We sought the crystal among 15 crystals of space group I4mm that contain oxygen whose elastic constant C11 is 256.70 GPa, within 7.00 GPa. The elastic constant C11 was calculated for one candidate at a time with MACE-MPA-0 in MACE.

For each candidate, the formation energy has been calculated previously. The values are collected below.

| candidate | formation energy (eV/atom) |
|---|---|
| NaLi2CuO2 | -1.457 |
| Ca4BiPO | -1.627 |
| LaBiTeO2 | -2.078 |
| ScBiSeO2 | -2.003 |
| SmCuBiO4 | -1.975 |
| Ca4BiSbO | -1.608 |
| CaLaAlO4 | -3.346 |
| HfTiN2O | -2.185 |
| LaSmCuO4 | -2.782 |
| KNa2AuO2 | -1.155 |
| ScBiSO2 | -2.008 |
| BaSrNbO4 | -2.850 |
| KLi2CuO2 | -1.399 |
| SrGdCuO4 | -2.337 |
| Ca4SbPO | -1.692 |

Among crystals of space group I4mm that contain oxygen, a higher formation energy mostly goes with a lower elastic constant C11, according to earlier results. We use this to guide the search. For the first candidate, Ca4BiPO, the elastic constant C11 came out as 87.94 GPa. To raise the result, the next candidate needed a lower formation energy. CaLaAlO4, with -3.346 eV/atom, gave 260.15 GPa. It is therefore the crystal that was looked for. The search required two runs.